**Finding a target ionisation energy among films that contain silicon**

To find a crystal with an ionisation energy of 8.64 eV, within 0.20 eV, candidates from a set of 15 films that contain silicon are calculated one by one. The calculations use PBE+D3(BJ) in CP2K. All crystal structures in this set come from an earlier relaxation with PBEsol. The following table collects the band gap of the candidates, as found in earlier calculations.

| candidate | crystal structure | film | band gap (eV) |
|---|---|---|---|
| SiGeO4(010) | P2_1/c | 4.3 Å | 3.109 |
| Si3N4(0001) | P6_3/m | 7.3 Å | 1.948 |
| SiC(11-20) | wurtzite | 7.7 Å, H-capped | 3.127 |
| ZnSiP2(11-20) | P3m1 | 7.5 Å | 0.489 |
| MgSiN2(110) | I-42d | 4.9 Å | 1.985 |
| Si2GeSnC2(11-20) | P3m1 | 3.5 Å | 0.571 |
| SnSiO4(100) | I-4 | 10.5 Å | 2.573 |
| Si2GeN4(010) | P2_1/m | 4.4 Å | 0.665 |
| SiGe3Sn2(010) | Cm | 8.4 Å, H-capped | 1.114 |
| SiC3(11-20) | R3m | 4.2 Å | 0.462 |
| Si2GeC(11-20) | P3m1 | 3.4 Å | 0.577 |
| In2Si2O7(110) | C2/m | 10.4 Å | 2.246 |
| SiO2(0001) | P3_221 | 7.3 Å | 3.616 |
| Si4Ge2SnC3(11-20) | P3m1 | 3.5 Å | 0.774 |
| ZnSiCS(11-20) | R3m | 8.2 Å | 0.780 |

For films that contain silicon, the band gap and the ionisation energy have mostly risen together in earlier results. Those with a larger band gap tend to have a higher ionisation energy, and this guides the choice.

The search begins with Si3N4(0001), which gives 5.98 eV. That is below the target. The next candidate therefore has a larger band gap: SiO2(0001), at 3.616 eV, which gives 8.55 eV. It matches the target of 8.64 eV, so the search ends here.